Finding a target minimum direct gap among crystals that contain copper

You wanted to know which of the 10 crystals that contain copper has a minimum direct gap of 1.29 eV, within 0.05 eV. Since the minimum direct gap has to be calculated for one candidate at a time, I ran them one after another with optB88-vdW in CP2K. The geometries come from an earlier relaxation with r2SCAN, not from these calculations.

The mean atomic mass, which did not need calculating, is given for each candidate in the table below.

```json
[
  {"candidate": "Rb2CuSbCl6", "structure": "Fm-3m", "mean atomic mass (u)": 56.89},
  {"candidate": "BaCu2O2", "structure": "I4_1/amd", "mean atomic mass (u)": 59.28},
  {"candidate": "SrCu2O2", "structure": "I4_1/amd", "mean atomic mass (u)": 49.34},
  {"candidate": "Cu3AsSe3", "structure": "R3c", "mean atomic mass (u)": 71.78},
  {"candidate": "GaCuO2", "structure": "R-3m", "mean atomic mass (u)": 41.32},
  {"candidate": "CaCu2O2", "structure": "I4_1/amd", "mean atomic mass (u)": 39.83},
  {"candidate": "ZrZnCu2Se4", "structure": "I-42m", "mean atomic mass (u)": 74.95},
  {"candidate": "Cu4I3Cl", "structure": "P-43m", "mean atomic mass (u)": 83.79},
  {"candidate": "Cu3PS3", "structure": "R3c", "mean atomic mass (u)": 45.40},
  {"candidate": "HfZnCu2Se4", "structure": "I-42m", "mean atomic mass (u)": 85.86}
]
```

Since earlier results for crystals that contain copper show that a higher mean atomic mass mostly comes with a smaller minimum direct gap, I let this guide the choice.

I started with SrCu2O2, whose minimum direct gap came out at 1.91 eV. Being too high, the result pointed to a crystal with a higher mean atomic mass. That was ZrZnCu2Se4, at 74.95 u, with a result of 0.74 eV. A straight line through the last two results puts the target at a mean atomic mass of about 62.91 u. Of the crystals left, BaCu2O2 comes nearest, at 59.28 u, and it gave 1.30 eV. That makes this crystal the one being looked for, and the search stops here.